Using PBEsol in VASP, we search for the biaxial strain in the (001) plane at which the density of Ti3Al2Cu2 (I4mm) comes to 5.30 g/cm³, allowing a deviation of 0.01 g/cm³. The calculations cover only the settings -4.5, -3, -1.5 and 0 %.

The search opens with a run at -4.5 %. It yields 5.50 g/cm³.

The value so far is too high. Since stretching a crystal usually lowers its density, the next run moves to -3 %, which gives 5.43 g/cm³.

Drawing a straight line through the last two results, we expect the target at about -0.2 %. The nearest setting we can use is 0 %, which yields 5.30 g/cm³.

The value falls within the tolerance, which concludes the search.